At what pressure does the mean nearest-neighbour distance of Ni2Pd (P6_3/mmc) come to 2.384 Å, within 0.001 Å? To find out, we ran PBEsol calculations in VASP at several settings. The calculations can only be carried out at 0, 2.5, 5 and 7.5 GPa, so the answer has to come from among these settings.

Starting from 0 GPa, the result is 2.412 Å. Our current value is too high. Physics points the way here: pressure usually brings the atoms closer together. Following that, we moved to 5 GPa and obtained 2.393 Å. From a straight line through the previous two points, the target should lie at roughly 7.4 GPa. Running at the nearest setting, 7.5 GPa, gives 2.384 Å. This lies within the tolerance of the target, so the search ends here, after three runs.